Tuning the volume per atom of CaMgC2O6 (R-3) through the pressure

Which pressure brings the volume per atom of CaMgC2O6 (R-3) to 10.2 Å³, give or take 0.1 Å³? The answer comes from PBEsol calculations in VASP. Results are available for 0, 4, 8 and 12 GPa, and nowhere in between.

The first run, at 0 GPa, gives 10.6 Å³.

It is known that pressure lowers the volume per atom. With the current value too high, the next setting is 8 GPa, and it gives 9.9 Å³.

Drawing a straight line through the last two results puts the target near 4.6 GPa. The closest setting on offer, 4 GPa, gives 10.2 Å³.

Since this lies within the tolerance of the target, no further runs are needed.